Which of 9 films that contain sulfur has an electron affinity of 3.3 eV, within 0.1 eV? The electron affinity is calculated with r2SCAN+D3(BJ) in VASP for one candidate at a time. The crystal structures had been relaxed with r2SCAN before these calculations.

Earlier calculations provide the band gap for every candidate, as collected in the following table.

| candidate | crystal structure | film | band gap (eV) |
|---|---|---|---|
| ZnHgSeS(11-20) | R3m | 8.1 Å | 1.5 |
| Cd3Se2S(100) | I-4m2 | 8.6 Å | 1.8 |
| SnSeS(110) | Imma | 10.6 Å | 0.9 |
| Zn3TeSeS(100) | Imm2 | 8.1 Å | 2.0 |
| CdHgS2(100) | Pca2_1 | 3.6 Å | 1.7 |
| Mg3HgSe2S2(11-20) | P3m1 | 4.1 Å | 3.0 |
| CaSO4(001) | Cmcm | 7.0 Å | 6.3 |
| Hg2TeS(11-20) | R3m | 8.8 Å | 1.0 |
| MgS(10-10) | P6_3mc | 3.5 Å | 1.6 |

The choice is guided by earlier results for films that contain sulfur: in these, a larger band gap mostly comes with a smaller electron affinity.

For Cd3Se2S(100), the first candidate, the result is 4.2 eV. Since the result is too high, the next candidate has a larger band gap. This is Mg3HgSe2S2(11-20), at 3.0 eV, and it gives 3.3 eV. Since this is within the tolerance of the target value, this crystal is the one that was looked for, found after two runs.